### Which of the crystals that contain copper has the wanted Debye temperature

Here is a search problem. Which of these 13 crystals that contain copper has a Debye temperature of 480 K to within 10 K? We answer it with MACE 0.3.16 at the MACE-MPA-0 level, one candidate after another. Here is the mean nearest-neighbour distance of each candidate, taken from earlier calculations.

| candidate | structure | mean nearest-neighbour distance (Å) |
|---|---|---|
| V6NiCu | Pm-3 | 2.390 |
| Al2CuAg | P4/mmm | 2.658 |
| Al4CuAg | I422 | 2.636 |
| CuRh | Pmma | 2.577 |
| Mg3Zn2CuO6 | Cm | 1.984 |
| ScIn2Cu3O6 | C2/m | 1.939 |
| CdCu2Sn | P-6m2 | 2.621 |
| Ti2CuRu | P4/mmm | 2.656 |
| ScAlCu2O4 | P-6m2 | 1.902 |
| InCuAg2 | P3m1 | 2.777 |
| TiAlCu | I4mm | 2.606 |
| CoCu2Pt | Pmmm | 2.546 |
| Li2InCu | F-43m | 2.749 |

To choose the next candidate, we use a trend from earlier results for crystals that contain copper: where the mean nearest-neighbour distance is larger, the Debye temperature is mostly lower.

The first candidate is Mg3Zn2CuO6. Its Debye temperature comes out as 435 K.

Being below the target, the result points to a smaller mean nearest-neighbour distance. For ScAlCu2O4 (mean nearest-neighbour distance 1.902 Å), the calculation gave 482 K.

This crystal meets the target, and we have found it after two runs.